## Finding a crystal with a given band gap among crystals of space group Amm2

Which of 11 crystals of space group Amm2 has a band gap of 2.39 eV, within 0.10 eV? We calculate the band gap for one candidate at a time, with optB86b-vdW in VASP. PBEsol provides the relaxed structures. The calculations here start from them. Each candidate comes with a known mean atomic mass, listed below.

```
candidate  mean atomic mass (u)
Ga3Au                     101.5
ZrGePb2O6                  67.4
TiSnPb2O6                  67.7
FeCoB2                     34.1
Ga3AlAs4                   67.0
Ba2ZrGeO6                  53.5
Ca2ZrGeO6                  34.0
ZrTiPb2O6                  64.9
Al3Cd5                     80.4
Sr2ZrGeO6                  43.5
TaWSi3Ge                   86.9
```

Earlier results for crystals of space group Amm2 show that those with a higher mean atomic mass mostly have a smaller band gap. We use this to guide the choice.

We start with TaWSi3Ge. The result is 0.00 eV.

The result lies below the target. The next candidate needs a lower mean atomic mass. We take Sr2ZrGeO6 (43.5 u) and get 2.45 eV.

That matches the target of 2.39 eV, and we stop here after two runs.